Finding the biaxial strain in the (001) plane that gives Pd2Si (antifluorite) the wanted Fermi velocity

We look for the biaxial strain in the (001) plane that gives Pd2Si (antifluorite) a Fermi velocity of 6.406 ×10⁵ m/s, within 0.060 ×10⁵ m/s. Each run is a PBEsol calculation in VASP. You can run the calculation at 0, +0.5, +1 and +1.5 %, but at no other setting.

The first run is at 0 %. It gives 5.500 ×10⁵ m/s. Our first run took an end setting. The value came out too low. So we can only move in one direction. We try +0.5 % and get 5.929 ×10⁵ m/s. A straight line through the last two runs reaches the target at about +1.06 %. The nearest available setting is +1 %. It gives 6.383 ×10⁵ m/s. We are close enough to 6.406 ×10⁵ m/s now, so we stop. In total we made three runs.